This search looks for the biaxial strain in the (001) plane at which the band gap of ZrO2 (P4_2/mnm) comes to 5.133 eV, within 0.010 eV. Each run uses HSE06 in VASP 6.6.1. The structures used here were relaxed with PBEsol before these calculations were made. Only the values 0, +1.2, +2.4 and +3.6 % can be sampled in the calculations.

At 0 %, the first run gives 5.264 eV. Run one used the outermost setting, and the value came out too high. The remaining settings are all on one side. The search moved to +1.2 %. This run gave 5.206 eV.

The last two runs, joined by a straight line, point to about +2.7 %. At +2.4 %, the nearest available setting, the result is 5.138 eV. This is within the tolerance of the target. The search ends here.